Which of 9 crystals that contain arsenic has a volume per atom of 22.0 Å³, within 0.2 Å³? To answer this, the volume per atom was calculated one candidate at a time using PBEsol in the unnamed plane-wave code. The mean atomic mass of every candidate is already known and is listed in the table below.

```
candidate       structure  mean atomic mass (u)
Ga4AsP3              Amm2                    56
AlGaIn2As4          P-4m2                    78
In3As2P              P3m1                    88
CuPbAs           P4_2/mmc                   115
Al2SbAs               R3m                    63
Zn4As2S              P3m1                    63
MgBeGe2As4            I-4                    60
Ga3In3Sb2As2P2       Pmm2                    84
AsTe2           CdI2 type                   110
```

Previous results for crystals that contain arsenic reveal a tendency for a higher mean atomic mass to accompany a larger volume per atom, and the candidates were chosen with this in mind.

The first calculation was done for Ga4AsP3, and the result is 20.7 Å³. Since the result is too low, I chose a crystal with a higher mean atomic mass next, namely Al2SbAs (63 u), and it gives 25.9 Å³. According to a straight line through the last two results, a mean atomic mass of about 58 u should meet the target. The closest of the remaining crystals is MgBeGe2As4, with 60 u, which gives 22.0 Å³. This is close enough to the target of 22.0 Å³, so this crystal is the one that was sought, found after three runs.